Among 8 crystals of space group P3m1 that contain carbon, I searched for one whose effective hole mass is 0.451 mₑ to within 0.020 mₑ. Each candidate was calculated separately with PBE in GPAW. Before these calculations, I relaxed all structures with PBEsol. From earlier calculations I already have the minimum direct gap for every candidate, as shown in the following table.

```
candidate  minimum direct gap (eV)
TiSi3C4                      1.111
HfSi3C4                      0.946
SiSnC2                       1.975
Si4SnC5                      2.207
TiSi4C5                      1.567
SnC                          0.856
ZrSi3C4                      0.539
TiSi2C3                      1.204
```

I guide the choice by a trend seen in earlier results for crystals of space group P3m1 that contain carbon: those with a larger minimum direct gap mostly have a larger effective hole mass.

Starting candidate: Si4SnC5, result 0.609 mₑ.

Since the value exceeds the target, I took SiSnC2, whose minimum direct gap is smaller at 1.975 eV. The result was 0.457 mₑ.

This is the crystal the search was meant to find, and no further candidates need checking.